# Locating the biaxial strain in the (001) plane at which LaAlO3 (I4/mcm) attains a given static permittivity

At which biaxial strain in the (001) plane does the static permittivity of LaAlO3 (I4/mcm) come to 34.14, within 0.80? This was determined from PBE calculations performed in VASP 6.6.1. Runs are available at 0, +1, +2 and +3 % and at no other settings.

The first calculation, at 0 %, gave 29.64. The result at the limiting setting was too low, which left a single direction open for the search. The value obtained with +1 % was 32.31.

The last two results, joined by a straight line, point to about +1.7 %. A calculation at the nearest available setting, +2 %, gave 36.14. Although the target of 34.14 is bracketed by the results for +1 % and +2 %, two neighbouring settings, neither lies within the tolerance, so the search stops without a match. The closest result is 32.31, obtained with +1 %. Interpolating linearly, the target would be reached at roughly +1.5 %.